**A wanted volume per atom for Ti3SiC2 (P6_3/mmc), reached by changing the biaxial strain in the (10-10) plane**

Search over biaxial strain in the (10-10) plane for Ti3SiC2 (P6_3/mmc). Target volume per atom: 12.14 Å³ within 0.03 Å³. Each run is an HSEsol calculation in the unnamed code. Calculations can be done for 0, +1, +2 and +3 % and for no other settings.

Starting point: 0 %. Result: 11.60 Å³. The result is too low. From physics, stretching a crystal usually gives it more volume. That points to +1 % as the next setting. +1 % gives 11.77 Å³. The last two points on a straight line give about +3.2 % for the target. The run goes to +3 %, the nearest option, and gives 12.14 Å³. The target was 12.14 Å³. This result is within the tolerance. No further runs are needed.